Which of 12 crystals of three elements has a maximum zone-centre phonon frequency without LO shift of 668 cm⁻¹, within 20 cm⁻¹? We calculate the maximum zone-centre phonon frequency without LO shift one candidate at a time with WC in GPAW 26.7.0. For guidance, the known mean atomic mass of every candidate is listed here.

| candidate | structure | mean atomic mass (u) |
|---|---|---|
| Al3AsP2 | I-4m2 | 36.3 |
| MgSnN2 | P3m1 | 42.8 |
| TaPtSi | half-Heusler | 134.7 |
| Sr4SeS3 | Pm-3m | 65.7 |
| LiAl2Ni | Heusler | 29.9 |
| Ga5As4P | I-4 | 67.9 |
| GaBN2 | R3m | 27.1 |
| Ga3AlAs4 | P-43m | 67.0 |
| TiGeO3 | cubic perovskite | 33.7 |
| Al3P2N | P3m1 | 26.2 |
| ZrSiS | P4/nmm | 50.5 |
| ScPdP | half-Heusler | 60.8 |

Guiding the search is a trend seen earlier in crystals of three elements, whose members with a higher mean atomic mass mostly show a lower maximum zone-centre phonon frequency without LO shift.

The first candidate is TaPtSi, with a maximum zone-centre phonon frequency without LO shift of 246 cm⁻¹.

Below target, so we choose a lower mean atomic mass. Ga5As4P (67.9 u) gives 355 cm⁻¹.

With the result too low, we turn to LiAl2Ni, which has a lower mean atomic mass (29.9 u). Result: 484 cm⁻¹.

The value lies below the target. Next is Al3P2N, whose mean atomic mass of 26.2 u is lower, and it gives 666 cm⁻¹.

With this result, the crystal that was looked for is found after four runs.